**The minimum direct gap of crystals that contain antimony: locating a chosen value**

Among 12 crystals that contain antimony, the aim is to find one with a minimum direct gap of 0.7 eV, within 0.1 eV, by calculating the minimum direct gap with LAK in VASP 6.6.1 for one candidate after another. Prior to the calculations, r2SCAN was used to relax the crystal structures.

The following table gives the known mean atomic mass of each candidate.

```
candidate       structure  mean atomic mass (u)
TaSbO5               I4mm                  54.7
AlGa3Sb2As2          Cmm2                  78.7
Al5InSb4As2          P3m1                  73.9
TiCoSb       half-Heusler                  76.2
In3SbAsP               Cm                  95.4
FeSb2S4              Pnma                  61.1
RuSb2                Pnnm                 114.9
B5SbAsP3              R3m                  34.4
Ca6Sb3Br2Cl          P31m                  66.8
Al2GaSbAs2          I-4m2                  65.9
Al2SbAs               R3m                  62.7
Na3SbS4             I-43m                  39.9
```

Among crystals that contain antimony, a higher mean atomic mass has mostly gone with a smaller minimum direct gap in earlier results, and this guides the search.

The first candidate is Al2GaSbAs2, and its minimum direct gap comes out as 1.7 eV. Since the result is too high, the next candidate has a higher mean atomic mass. This is RuSb2, at 114.9 u, and it gives 0.7 eV. Since this is within the tolerance of the target value, this crystal is the one that was looked for, found after two runs.